Picking out one of the films that contain thorium by its electron affinity

Among 13 films that contain thorium, I looked for one with an electron affinity of 3.553 eV (within 0.070 eV), calculating the candidates one after another with r2SCAN in VASP.

From earlier calculations, the band gap of each candidate is already known:

| candidate | crystal structure | film | band gap (eV) |
|---|---|---|---|
| ThBaTe4(110) | C2/m | 11.4 Å | 1.50 |
| ThPdSn(110) | half-Heusler | 9.5 Å | 0.24 |
| ThHfSi2O8(100) | I-4m2 | 3.4 Å | 4.23 |
| ThSeO(100) | P4/nmm | 10.0 Å | 1.84 |
| ThSiO4(100) | I4_1/amd | 10.7 Å | 4.92 |
| ThAgPO(100) | P4/nmm | 4.0 Å | 0.46 |
| ThCl4(110) | I4_1/amd | 14.9 Å | 4.10 |
| Th2CeO6(001) | Immm | 17.5 Å | 1.92 |
| ThSO(100) | P4/nmm | 9.8 Å | 2.33 |
| ThSbTe(100) | P4/nmm | 8.8 Å | 0.55 |
| ThGeO4(110) | I4_1/amd | 12.8 Å | 4.15 |
| ThNa2F6(10-10) | P-62m | 5.2 Å | 7.06 |
| ThTi2O6(010) | C2/m | 3.8 Å | 3.81 |

For films that contain thorium, earlier results show that the electron affinity is mostly smaller where the band gap is larger, so the search follows that trend.

ThNa2F6(10-10) was calculated first and gives an electron affinity of 0.953 eV.

The result is too low, so a crystal whose band gap is smaller comes next. That is ThSbTe(100) (0.55 eV), which gives 3.858 eV.

From a straight line through the last two points, the target should lie at a band gap of around 1.23 eV. ThBaTe4(110), at 1.50 eV, is the closest of those left and gives 3.572 eV.

This is the one we were after, which ends the search after three runs.